## Finding the share of Ga replaced by In that gives GaS (single layer) a chosen mean nearest-neighbour distance

Calculations with r2SCAN in the unnamed code seek the share of Ga replaced by In at which the mean nearest-neighbour distance of GaS (single layer) equals 2.407 Å, within 0.020 Å. Runs can be made at 0, 25, 50, 75 and 100 % only.

The first run, at 50 %, gives 2.371 Å. This falls short of the target. A second run is needed to find the direction. At 25 %, the value is 2.355 Å. The target lies in the other direction. The next run is made at 75 %. It gives 2.449 Å. Between the neighbouring settings 50 % and 75 %, the result crosses the target of 2.407 Å. Both results remain outside the tolerance. Of the two, 50 % comes closest, with 2.371 Å. By a straight line, the target would be reached at about 62 %.